How I found the biaxial strain in the (0001) plane for a chosen mean nearest-neighbour distance in CaCN2 (R-3m)

The question is at which biaxial strain in the (0001) plane the mean nearest-neighbour distance of CaCN2 (R-3m) reaches 1.5401 Å, within 0.0005 Å. I answered it with PBEsol calculations in Quantum ESPRESSO. For this I'm restricted to runs at -0.8, 0, +0.8 and +1.6 %.

My first run was at -0.8 %, which gives 1.5337 Å.

At this point the value is too low. Since stretching a crystal usually moves its atoms apart, I moved to +0.8 %, which gave 1.5390 Å.

That moves toward the target but falls short, so I pushed on to +1.6 %. The result is 1.5417 Å.

The target of 1.5401 Å lies between the results for +0.8 % and +1.6 %, which are neighbouring settings, but neither result is within the tolerance. The closer one is +0.8 %, with 1.5390 Å. A straight line between the two results reaches the target at about +1.13 %.